Goal: find the strain along [11-20] under uniaxial stress at which Ru (hcp) has a volume per atom of 14.173 Å³ within 0.010 Å³, using LAK calculations in VASP. At settings other than -1.5, -0.75, 0, +0.75 and +1.5 %, no runs can be done.

A first calculation at 0 % returns 14.056 Å³. It is known that stretching a crystal usually gives it more volume. With the current value too low, that points to +0.75 %, and the run there gives 14.113 Å³. Drawing a straight line through the last two points puts the target near +1.54 %, so +1.5 % comes next and gives 14.168 Å³. This falls within the tolerance, so the search for 14.173 Å³ ends with three runs.